### A crystal with a chosen electron affinity from among films with (110) faces

Which of 13 films with (110) faces has an electron affinity of 4.379 eV, within 0.100 eV? We calculate the electron affinity one candidate at a time with LDA in PySCF. The crystal structures were relaxed beforehand with PBEsol. From earlier calculations, the candidates have the following values of band gap.

```
candidate     crystal structure                    film  band gap (eV)
Cd2SeS(110)                   –   8 Å, S at the surface            0.3
GaP(110)            zinc blende                   3.8 Å            1.7
CdSe(110)           zinc blende                   8.6 Å            1.3
Hg2TeSe(110)                  –  9 Å, Te at the surface            0.5
AgGaS2(110)               I-42d                   4.0 Å            2.4
SnSe(110)             rock salt                   8.4 Å            0.6
Pb2TeS(110)              P4/mmm                  12.6 Å            0.5
HgSe(110)                     –  9 Å, Se at the surface            0.6
CsI(110)              CsCl type                   9.6 Å            3.3
CsCl(110)             CsCl type                  14.4 Å            4.3
InAs(110)           zinc blende                   6.4 Å            0.4
PbTe(110)             rock salt                  11.4 Å            0.2
Hg2SeS(110)                   –   9 Å, S at the surface            0.6
```

In earlier results for films with (110) faces, candidates with a larger band gap were mostly those with a smaller electron affinity. This informs which one we try next.

The first result, for PbTe(110), is 4.545 eV. The value is above the target. The next candidate should have a larger band gap. InAs(110) has 0.4 eV, and it gives 4.657 eV. The result for InAs(110) breaks the rule of thumb, a reminder that the band gap is not the only factor. The search continues. To bring the value down, the search moves to a larger band gap and takes SnSe(110) (0.6 eV), which gives 4.167 eV. The result is below the target. Next is Hg2TeSe(110), with a smaller band gap of 0.5 eV, giving 4.424 eV. The search ends here, since this crystal is the one that matches 4.379 eV.